Search among films with (111) faces that contain iron for a given surface energy

One candidate at a time, the surface energy of 10 films with (111) faces that contain iron is calculated with PET-OMat-S in UPET until one lies within 0.1 J/m² of 2.8 J/m².

For each candidate, the mean nearest-neighbour distance is already known from earlier calculations:

```
candidate   crystal structure    film  mean nearest-neighbour distance (Å)
FePd3(111)         Cu3Au type   6.6 Å                               2.6843
Fe3Pt(111)         Cu3Au type   6.5 Å                               2.5986
Fe3Pd(111)         Cu3Au type   8.6 Å                               2.5572
FePt3(111)         Cu3Au type   8.9 Å                               2.6867
FeNi3(111)         Cu3Au type   4.0 Å                               2.4245
Fe(111)                   bcc  14.6 Å                               2.4146
Fe3Ge(111)         Cu3Au type   6.2 Å                               2.5270
GaFe3(111)         Cu3Au type   6.2 Å                               2.5332
Fe3Ni(111)         Cu3Au type   8.0 Å                               2.4467
FeCo3(111)         Cu3Au type   6.0 Å                               2.4825
```

For films with (111) faces that contain iron, earlier results point to a link: a larger mean nearest-neighbour distance usually comes with a lower surface energy. The search uses this as a guide.

A first calculation, for FePd3(111), yields a surface energy of 1.5 J/m².

Too low. Next comes FeNi3(111), whose mean nearest-neighbour distance is smaller, at 2.4245 Å, and its result is 2.0 J/m².

Since the result is below the target, the next candidate has a smaller mean nearest-neighbour distance. The choice is Fe(111) (2.4146 Å), which gives 2.8 J/m².

Its value matches the target of 2.8 J/m² within the tolerance, so the search ends here.